The question to be answered is which of 14 crystals that contain titanium has a transverse speed of sound of 4.05 km/s, within 0.08 km/s. The transverse speed of sound is calculated for one candidate at a time with SevenNet-l3i5 in SevenNet.

The following values of the volume per atom are available from earlier calculations.

| candidate | structure | volume per atom (Å³) |
|---|---|---|
| BaSrTiSnO6 | I-4 | 13.48 |
| YTi3N | Pm-3m | 16.44 |
| TiNbAl2Ru4 | R-3m | 14.57 |
| Ba2TiPbO6 | Fm-3m | 14.74 |
| TiMo6 | Fmmm | 15.95 |
| BaTiSnPbO6 | Ama2 | 15.66 |
| HfTi2CN2 | P-3m1 | 10.62 |
| TiFeNi3Pd3 | P-4m2 | 13.23 |
| Ba2TiTaO6 | Fm-3m | 13.74 |
| HfTi3Si8 | C222 | 14.64 |
| Ti2SO3 | Amm2 | 12.52 |
| HfTi2N3 | P-3m1 | 10.34 |
| Ba4ZrTiSn2O12 | I4/mmm | 14.43 |
| Sr2ZrTiO6 | Fm-3m | 13.47 |

Earlier results for crystals that contain titanium show a tendency for a larger volume per atom to go with a lower transverse speed of sound, and this tendency guides the search. For HfTi2CN2, taken first, the transverse speed of sound comes out as 4.17 km/s. As the result is too high, Ti2SO3 is taken next, its volume per atom of 12.52 Å³ being larger. The calculation gives 4.01 km/s. This crystal meets the target within the tolerance, and no further candidates are examined after two runs.